Worked example: a target density among crystals of two elements

Task: search 12 crystals of two elements for a density of 5.4 g/cm³ within 0.2 g/cm³, running r2SCAN in VASP for one candidate at a time. The table below lists the mean atomic mass of each candidate, known in advance.

```
candidate    structure  mean atomic mass (u)
In3Ag           P4/mmm                113.08
Ga2O3            P-3m1                 37.49
CuCl       zinc blende                 49.50
MgZn2             C2/c                 51.69
Li2F         CdI2 type                 10.96
Al7Pd3           Im-3m                 50.81
LuH2          fluorite                 59.00
V3Ga             Pm-3n                 55.64
Y2O3           P-42_1c                 45.16
Al3Sn           I4/mmm                 49.91
AlB2            P6/mmm                 16.20
CuSn         NiAs type                 91.13
```

Earlier results for crystals of two elements show that a higher mean atomic mass mostly goes with a higher density. This guides the choice.

1. We start with CuCl: 4.3 g/cm³.
2. This is too low, so a crystal with a higher mean atomic mass comes next: LuH2, with a mean atomic mass of 59.00 u. It gives 9.5 g/cm³.
3. By a straight line through the last two points, the target needs a mean atomic mass near 51.51 u. MgZn2, with 51.69 u, is closest among the rest and yields 5.3 g/cm³.

The search ends here: this crystal is the one sought, after three runs.